## Pressure at which ZrTi2VSi4 (Pmmm) attains the wanted lattice parameter a

The pressure at which the lattice parameter a of ZrTi2VSi4 (Pmmm) reaches 3.504 Å within 0.010 Å is sought. It is determined by PBEsol calculations with SIESTA. The settings available for runs are limited to 0, 5, 10 and 20 GPa.

A first run is made at 5 GPa, giving 3.562 Å. It is known that pressure usually shortens the lattice parameters. With the current value too high, 10 GPa was therefore chosen next, and 3.530 Å was obtained.

Continuing in the same direction, a run at 20 GPa gives 3.480 Å. No setting meets the target. The target of 3.504 Å lies between the results for the neighbouring settings 10 GPa and 20 GPa, but neither result is within the tolerance. The closest is 20 GPa, with 3.480 Å. A straight-line interpolation between the two reaches the target at about 15.2 GPa.

All runs described above are listed below in the order in which they were made.

```
pressure (GPa)  a (Å)
5               3.562
10              3.530
20              3.480
```